**Selecting from crystals of two elements by maximum zone-centre phonon frequency without LO shift**

This search looks for a crystal with a maximum zone-centre phonon frequency without LO shift of 424.2 cm⁻¹, within 10.0 cm⁻¹, among 13 crystals of two elements. The maximum zone-centre phonon frequency without LO shift is calculated with PBEsol in VASP 6.6.1, one candidate at a time. The following table lists the mean atomic mass of the candidates, which is already known.

| candidate | mean atomic mass (u) |
|---|---|
| LiAg2 (P2/m) | 74 |
| Al3In (I4/mmm) | 49 |
| AlTc2 (I4/mmm) | 74 |
| MgTe (P4_2/mnm) | 76 |
| HfF2 (I4/mmm) | 72 |
| NaH (P6_3/mmc) | 12 |
| Ta2Mo3 (I4/mmm) | 130 |
| TmN (rock salt) | 91 |
| ScAl2 (cubic Laves) | 33 |
| Si2Ge (Imma) | 43 |
| AlSb (Cmcm) | 74 |
| Pd2Si (Pnma) | 80 |
| LaSi2 (I4/mmm) | 65 |

Earlier results cover crystals of two elements. They show that a higher mean atomic mass mostly comes with a lower maximum zone-centre phonon frequency without LO shift. The workflow uses this to pick candidates. Candidate one is HfF2. It yields 472.9 cm⁻¹. Since the value is too high, the next crystal needs a higher mean atomic mass. Pd2Si has a mean atomic mass of 80 u. Its calculated value is 426.8 cm⁻¹. Its result matches the target of 424.2 cm⁻¹ within the tolerance. This crystal is the one sought.